Task: among 9 crystals that contain copper, identify one whose quasiparticle mass enhancement is 3.102 to within 0.020. The quasiparticle mass enhancement is obtained with PBEsol+DMFT calculations in w2dynamics, one crystal at a time. All structures were first relaxed using r2SCAN. DMFT describes the paramagnet at 600 K. From earlier calculations, the maximum lasting d-shell moments of the candidates are as follows.

| candidate | structure | max. lasting moment of a d shell (μB) |
|---|---|---|
| BeCuS2 | P-4m2 | 0.0 |
| Al2CuRu | P4/mmm | 0.0 |
| Ti2Cu | I4/mmm | 0.1 |
| TiCu4Pt | F-43m | 0.1 |
| In3NiCu | P3m1 | 0.0 |
| NiCu3 | P6_3/mmc | 0.2 |
| NiCuPd2Sn4 | C2/m | 0.1 |
| Sr2Cu3O5 | Cmmm | 0.3 |
| AlNiCu3 | Cm | 0.2 |

Earlier results suggest that, for crystals that contain copper, a larger maximum lasting d-shell moment usually comes with a larger quasiparticle mass enhancement, so we choose accordingly. The first candidate is BeCuS2. Its quasiparticle mass enhancement comes out at 1.026. The value is too low. Moving to a larger maximum lasting d-shell moment, Sr2Cu3O5 (0.3 μB) gives 3.096. We have found the crystal matching 3.102, after two runs.